At which biaxial strain in the (110) plane does the in-plane stress of GaMoAs (I4mm) reach −6.695 GPa, within 0.600 GPa? This section answers the question with PBEsol calculations in Quantum ESPRESSO. Calculations are available only at -1.6, -0.8, +0.8 and +1.6 %.

The search starts at −0.8 %, where the result is −3.305 GPa. So far the value is too high. It is known that more stretching needs more tensile stress. The next run accordingly used −1.6 % and obtained −6.961 GPa. This meets the target −6.695 GPa within the tolerance, and no further run is needed. Interpolation between the runs places the exact value of −6.695 GPa at about −1.542 %.